Among 9 crystals that contain nickel, a crystal with a mean nearest-neighbour distance within 0.020 Å of 2.510 Å is sought. Each candidate is calculated in turn with PET-OMat-S, using UPET.

The mean atomic mass of each candidate is already known and is listed below.

\begin{tabular}{lr}
\hline
candidate & mean atomic mass (u) \\
\hline
CoNi2B3 (Cmcm) & 35 \\
Fe2Ni2Ru (I4mm) & 66 \\
Ni3PdSi4 (P2\_1/m) & 49 \\
Ti2NiSi3 (C222) & 40 \\
Fe2CoNiB2 (Fmm2) & 42 \\
Ga2Ni6P (P-62m) & 58 \\
TiNi2PtSi4 (Pm) & 59 \\
NiRhRu (I4mm) & 88 \\
NiSb2 (Pnnm) & 101 \\
\hline
\end{tabular}

The choice is guided by earlier results for crystals that contain nickel, in which a higher mean atomic mass mostly coincides with a larger mean nearest-neighbour distance. The search begins with Ni3PdSi4. Its mean nearest-neighbour distance is 2.312 Å. The result falls short of the target. The next candidate therefore has a higher mean atomic mass: Fe2Ni2Ru (66 u), which gives 2.525 Å. This crystal meets the target of 2.510 Å within the tolerance, and the search stops.